For Zr2Sn3Se10 (C2/m), the question was at which strain along [010] under uniaxial stress its minimum direct gap would equal 0.860 eV, to within 0.010 eV. Runs with r2SCAN+D3(BJ) in VASP were made to answer it. Only the settings -1.6, -0.8, 0, +0.8 and +1.6 % were available for the runs.

Starting at 0 %, the first result was 0.825 eV.

Too low a value had been obtained, and with only one run the direction was unclear. At −0.8 %, the second run gave 0.888 eV. Although the target of 0.860 eV fell between the results for the neighbouring settings −0.8 % and 0 %, both missed it by more than the tolerance. The best of them was −0.8 %, which gave 0.888 eV. A linear estimate put the target at about −0.44 %.